**Which of the crystals of four elements has the desired minimum direct gap?**

Among 13 crystals of four elements, the search is for a crystal with a minimum direct gap of 2.22 eV, allowing 0.10 eV. Each candidate's minimum direct gap is computed in turn with LDA in VASP 6.6.1. Earlier calculations provide the formation energy of each candidate, as listed below.

| candidate | structure | formation energy (eV/atom) |
|---|---|---|
| InPb2PO6 | P4/mmm | -1.614 |
| SnPbBi2O6 | R3 | -1.577 |
| AlGaSbP | Pm | -0.272 |
| Ga4Sb2AsP | I-4 | -0.222 |
| In4TeSe2S | R3m | -0.434 |
| BaCaSn2O6 | Pm | -2.545 |
| K2TaNbO6 | P4/mmm | -3.005 |
| SrHf2PbO6 | P4/mmm | -3.335 |
| BaZr2PbO6 | Pmm2 | -3.258 |
| BaZr2SnO6 | Pmm2 | -3.249 |
| Cd3TeSeS | Imm2 | -0.499 |
| YCuS2O8 | Amm2 | -2.065 |
| AlGaIn2S6 | P-6m2 | -0.734 |

Among crystals of four elements, previous calculations indicate that a higher formation energy usually goes with a smaller minimum direct gap. This trend informs which candidate to examine next.

For BaZr2PbO6, the first crystal examined, the result is 3.56 eV. Too high, then. Moving to a higher formation energy leads to YCuS2O8 (-2.065 eV/atom), for which the calculation returns 2.60 eV. Linear estimation gives a formation energy of about -1.593 eV/atom for the target. Among the candidates left, SnPbBi2O6 lies nearest at -1.577 eV/atom, and its result is 2.24 eV. The result identifies this crystal as the one sought, which concludes the search.